## Search for a target maximum zone-centre phonon frequency without LO shift among crystals that contain aluminium

Among 9 crystals that contain aluminium, a crystal with a maximum zone-centre phonon frequency without LO shift of 743.43 cm⁻¹, within 20.00 cm⁻¹, is sought. Candidates are calculated one after another with PBE, using VASP. Values of the bulk modulus from earlier calculations are available for all candidates and are collected below.

| candidate | structure | bulk modulus (GPa) |
|---|---|---|
| AlGaIn2O6 | P-6m2 | 175.3 |
| AlGa4Sb5 | I-4m2 | 45.3 |
| MnAl | P4/mmm | 131.2 |
| AlGaIn2Sb4 | P-42m | 41.5 |
| LuAlGa2O6 | R3 | 173.6 |
| Al4Sb3P | P-43m | 55.8 |
| Al4As3P | Pmm2 | 71.0 |
| Al2CuRu | P4/mmm | 156.9 |
| K2ZrAlBO6 | R3m | 59.0 |

In earlier results for crystals that contain aluminium, the maximum zone-centre phonon frequencies without LO shift and bulk moduli mostly rise together: a higher bulk modulus goes with a higher maximum zone-centre phonon frequency without LO shift. The search draws on this.

The first crystal taken up is K2ZrAlBO6, and its maximum zone-centre phonon frequency without LO shift is found to be 1091.46 cm⁻¹.

As the value is too high, a candidate with a lower bulk modulus is selected, namely AlGaIn2Sb4, with 41.5 GPa. Its result is 283.08 cm⁻¹.

From the last two results, a straight line gives a bulk modulus of about 51.5 GPa as the estimate for the target. The candidate closest to it among those remaining is Al4Sb3P (55.8 GPa), for which the calculation gives 350.69 cm⁻¹.

No remaining candidate has a bulk modulus in the range indicated by the search, from 55.8 GPa to 59.0 GPa, and the search is therefore closed. That range follows from the results so far together with the rule applied throughout. Of the crystals computed, K2ZrAlBO6 came closest, with 1091.46 cm⁻¹.